**Finding the biaxial strain in the plane normal to [001] that gives KF (rock salt) the wanted volume per atom**

This entry searches for the biaxial strain in the plane normal to [001] at which the volume per atom of KF (rock salt) is 17.82 Å³, allowing 0.06 Å³. PBEsol calculations in the unnamed plane-wave code supply the values. Runs are possible only at the following settings: -3, -2.5, -2, -1.5, -1, -0.5, 0, +0.5, +1, +2, +2.5 and +3 %.

At -0.5 % the result is 18.53 Å³. So far the result is too high. It is known that stretching a crystal usually gives it more volume. That points to -1.5 % as the next setting, and it gives 18.24 Å³. A linear estimate from the last two points puts the target near -2.95 %. I run at -3 %, the closest setting, and get 17.82 Å³. The result is within the tolerance, so no further runs are needed. The search took three runs in total.